We look for the share of Pb replaced by Si that brings the mean nearest-neighbour distance of YAgPb (P-62m) to 2.828 Å, with a tolerance of 0.010 Å. Each run uses PET-MAD-S 1.6 in UPET 0.3.1. Only the settings 0, 33.3, 66.7 and 100 % are available for runs.

The search begins at 33.3 %, which gives 2.865 Å.

That is too high, and one run does not show which way to go, so the second run uses 66.7 %. It gives 2.825 Å.

At 66.7 % the result, 2.825 Å, lies within the tolerance. This takes two runs in total.

An interpolation between the runs puts exactly 2.828 Å at about 64.2 %.